The aim is to find the share of Sb replaced by Bi at which the volume per atom of SbSBr (Pnma) reaches 26.35 Å³, within 0.04 Å³. This is determined by calculations with PET-OMat-S+D3(BJ) in UPET 0.3.1. Runs can be carried out at 0, 25, 50, 75 and 100 % and at no other settings.

The search was started at 50 %, where a value of 26.51 Å³ was obtained. A value above the target was obtained, and one run alone gives no direction, so 75 % was tried next, with the result 26.69 Å³. From a straight line through the last two points, the target is expected at approximately 28 %, so the nearest available setting, 25 %, was used next, giving 26.33 Å³. With this result inside the tolerance, the search was concluded after three runs.

The sequence of runs is reproduced in the table that follows.

| share replaced (%) | volume per atom (Å³) |
|---|---|
| 50 | 26.51 |
| 75 | 26.69 |
| 25 | 26.33 |